Calculations with PBEsol in GPAW 26.7.0 are used to find which of 11 crystals that contain selenium reaches a density of 7.977 g/cm³, within 0.100 g/cm³. We go through the candidates one by one.

Each candidate comes with a known mean atomic mass, as listed here.

```
candidate	structure	mean atomic mass (u)
Zn6Te5Se	P3m1	92.44
MgCdSeS	P3m1	61.94
Zr2HfSe6	P-3m1	92.75
CdCoSe2	R3m	82.32
LuAgSe2	P2_12_12_1	110.20
Li2In2SeS3	C2	52.33
Nb2SeCO2	P2_1	51.47
CdSe2	Pa-3	90.12
In3SbTe3Se3	Cm	108.59
Fe4TeSeS2	P-6m2	61.76
YSe	rock salt	83.94
```

We can make use of earlier results for crystals that contain selenium. In those, the mean atomic mass and the density mostly rise together, so a higher mean atomic mass points to a higher density.

First in line is Nb2SeCO2. The calculated density is 5.651 g/cm³. That is too low, so next we pick a crystal with a higher mean atomic mass: CdSe2, at 90.12 u. It gives 6.252 g/cm³. Too low. To bring the value up, we move to a higher mean atomic mass. The next candidate is In3SbTe3Se3 with 108.59 u, and it gives 6.353 g/cm³. We are below the target, so the next crystal should have a higher mean atomic mass. LuAgSe2 fits, with 110.20 u, and gives 8.009 g/cm³. The result lies within the tolerance, so we have found the crystal we wanted after four runs.